Matching a target volume per atom within a set of crystals of two elements

The search covers 14 crystals of two elements. Target: a volume per atom of 30.1 Å³, within 0.8 Å³. Each run is one PBE+D3(BJ) calculation in the unnamed code for one candidate.

We already have the mean atomic mass for all candidates. They are listed here.

```
candidate     structure  mean atomic mass (u)
ScAl3        Cu3Au type                  31.5
RbBr          CsCl type                  82.7
MgH2          CdI2 type                   8.8
TlCl          CsCl type                 119.9
TiO2               C2/m                  26.6
TiC           rock salt                  29.9
SiO2              P-6m2                  20.0
PbO              P4/nmm                 111.6
NaF           rock salt                  21.0
NbAs             I4_1md                  83.9
AlNi3             Fm-3m                  50.8
WSe2       2H-MoS2 type                 113.9
CaF2          CdI2 type                  26.0
OF3               Im-3m                  18.2
```

For crystals of two elements, a higher mean atomic mass mostly means a larger volume per atom. We use this to choose the next candidate.

1. First candidate: TiC. Result: 9.9 Å³.
2. Too low. We move to a higher mean atomic mass and pick TlCl, whose mean atomic mass is 119.9 u. This gives 30.1 Å³.

The result is within the tolerance of the target. We have found the crystal.